Here we search for the pressure that gives AlN (wurtzite) a lattice parameter c of 4.9402 Å, within 0.0040 Å. Each run is a calculation with PBEsol in VASP. The available settings are 0, 2.5, 5 and 10 GPa, and runs can only be done at these values.

The calculation at 0 GPa comes first and gives 4.9836 Å. The value so far is too high. Since pressure usually shortens the lattice parameters, the next run uses 5 GPa, and it gives 4.9386 Å. This falls within the tolerance, so the search is finished. For exactly 4.9402 Å, interpolation between the runs gives a setting of about 4.82 GPa.